### Looking through crystals of space group P1 for a target effective electron mass

Among 10 crystals of space group P1, one with an effective electron mass of 0.634 mₑ, within 0.070 mₑ, is wanted. The calculations are done with r2SCAN+D3(BJ)-ATM in the unnamed code, candidate by candidate. The structures used here come from an earlier relaxation with r2SCAN, not with the method of the present calculations.

The band gap of each candidate is known from earlier calculations and is listed below.

```
candidate	band gap (eV)
ZrSi3Ge2O12	5.13
TiSiGeSnO8	3.98
Si2GeSnO8	3.92
ZrHf3O8	4.65
ScGaSiGeO7	4.65
Mg4Si2GeSnN8	3.32
Be4Se3S5	0.99
Ta5NbO15	3.37
AlGa3InBP6	1.49
Mg4Se3S5	0.76
```

We can narrow the search with a trend seen in earlier results for crystals of space group P1: those with a larger band gap mostly also have a larger effective electron mass.

A first calculation for Mg4Se3S5 gives 0.265 mₑ.

Since the result is below the target, we look for a larger band gap. AlGa3InBP6, at 1.49 eV, gives 0.372 mₑ.

Drawing a straight line through the previous two points, the target should be near a band gap of 3.28 eV. The nearest remaining candidate is Mg4Si2GeSnN8, at 3.32 eV, which gives 0.315 mₑ.

The result for Mg4Si2GeSnN8 moved away from the target, against the rule of thumb. So the band gap is not all that counts. The search goes on. Since the result is below the target, we look for a larger band gap. TiSiGeSnO8, at 3.98 eV, gives 0.919 mₑ.

The linear estimate from the last two results is a band gap of about 3.67 eV. The closest remaining candidate is Si2GeSnO8, with 3.92 eV, and it yields 0.611 mₑ.

This crystal is the one we were looking for, so the search ends after five runs.